Which of these 10 crystals that contain zirconium has a mean nearest-neighbour distance of 2.222 Å, within 0.030 Å? The mean nearest-neighbour distance is calculated with PET-MAD-S 1.6 in UPET 0.3.1, one candidate at a time.

The table below gives the known mean atomic mass of each candidate.

```
candidate	structure	mean atomic mass (u)
Zr2Ti3	Cm	65.2
ZrTi3Si8	Amm2	38.3
ZrNb5N6	P-6m2	53.3
ZrTaWSi6	P2	69.4
ZrTiTa2Si3Ge	Pm	82.2
Zr5HfN4	Pm	69.1
ZrTa3Si4	Pmm2	93.3
ZrSi2Ge2C	P3m1	50.8
ZrTi	P-3m1	69.5
YZrHf2	Pmm2	134.3
```

For crystals that contain zirconium, earlier results point to a rule: a higher mean atomic mass usually means a larger mean nearest-neighbour distance. That guides the choice of candidates.

We start with YZrHf2, which gives 3.211 Å. Too high. We move to a lower mean atomic mass and try ZrNb5N6 (53.3 u), which gives 2.213 Å. That matches the target of 2.222 Å, so the search ends here.